Among 9 crystals that contain sulfur, we look for a band gap of 2.2 eV. Anything within 0.1 eV will do. The band gap comes from TASK calculations in GPAW 26.7.0, done for one candidate after another. All structures had already been relaxed with PBE. The calculations here used those structures. The table below lists the mean atomic mass of each candidate. These values are already known.

<table>
<tr><th>candidate</th><th>structure</th><th>mean atomic mass (u)</th></tr>
<tr><td>Hg2TeS</td><td>P-4m2</td><td>140.2</td></tr>
<tr><td>Be2TeS</td><td>P-4m2</td><td>44.4</td></tr>
<tr><td>AlCuS2</td><td>I-42d</td><td>38.7</td></tr>
<tr><td>CaS</td><td>P6_3/mmc</td><td>36.1</td></tr>
<tr><td>Zn3HgS4</td><td>Cm</td><td>65.6</td></tr>
<tr><td>Mg4TeSe2S</td><td>I-42m</td><td>51.9</td></tr>
<tr><td>Cd2TeS</td><td>P-4m2</td><td>96.1</td></tr>
<tr><td>MgZnSeS</td><td>P3m1</td><td>50.2</td></tr>
<tr><td>Zn2TeS</td><td>P-4m2</td><td>72.6</td></tr>
</table>

Among crystals that contain sulfur, a higher mean atomic mass mostly goes with a smaller band gap. This guides our choice.

1. We start with Cd2TeS. The result is 1.7 eV.
2. To bring the value up, the next candidate has a lower mean atomic mass: Zn2TeS (72.6 u). The result is 2.2 eV.

That is our crystal. In total we made two runs.